## The volume per atom of TiAl3 (Cu3Au type) as a function of strain along [110] under uniaxial stress

At which strain along [110] under uniaxial stress does the volume per atom of TiAl3 (Cu3Au type) reach 14.89 Å³, within 0.01 Å³? Calculations with LDA in GPAW are used to answer this. Calculations are available at -3, -2, -1 and 0 % and at no other settings.

The first run, at 0 %, gives 14.98 Å³. With the current result too high, the next step follows from the fact that stretching a crystal usually gives it more volume. That step is -2 %, and its value is 14.80 Å³.

According to a straight line through the two most recent results, the target lies at about -1.0 %. Since the nearest setting available is -1 %, the next run is made there and gives 14.89 Å³. The target of 14.89 Å³ is thereby met within the tolerance, after three runs in all.